The biaxial strain in the (010) plane at which the density of BiSbTe2Se (P2_1/m) equals 7.051 g/cm³, to within 0.010 g/cm³, is found by calculations in the unnamed code with PBE+D3(BJ). Admissible settings: 0, +0.8, +1.6 and +2.4 %. No intermediate values can be computed.

A first calculation at 0 % returns 7.130 g/cm³. With the value too high, the next setting is chosen on the side indicated by physics: stretching a crystal usually lowers its density. This gives +0.8 %, with the result 7.049 g/cm³. This meets the target 7.051 g/cm³ within the tolerance. The search ends, having taken two runs.